This search looks for the pressure at which the product of resistivity and mean free path of MoB2 (P6/mmm) equals 5.112 ×10⁻¹⁶ Ω m², to within 0.010 ×10⁻¹⁶ Ω m². All runs are done with PBEsol in the unnamed code. Only 0, 4, 8, 12 and 16 GPa are possible as settings for the runs.

Starting at 0 GPa, the calculation gives 5.155 ×10⁻¹⁶ Ω m². The first run used a setting at one end of the range, and its result was too high. Only settings on one side of it remain. The next run uses 4 GPa and gives 5.110 ×10⁻¹⁶ Ω m². This is within the tolerance, and the search ends after two runs.